The lattice parameter a of LaHO (Fddd) depends on the pressure. We seek the setting that gives 7.40 Å, within 0.01 Å, using calculations with PET-MAD-S 1.6 in UPET. The admissible settings for a run are 0, 3, 6, 9 and 12 GPa. No other values can be treated.

We begin at 0 GPa, which yields 7.63 Å. As the value found so far is too high and pressure usually shortens the lattice parameters, the search continues with 6 GPa. The result at this setting is 7.49 Å. A linear estimate from the last two results places the target near 9.9 GPa. We therefore run at 9 GPa, the nearest setting available, and obtain 7.44 Å. From a linear estimate based on the last two runs, the target should be reached at about 11.4 GPa. The run at 12 GPa, the nearest possible setting, gives 7.40 Å. The result is within the tolerance, so the target of 7.40 Å is met and no further runs are needed.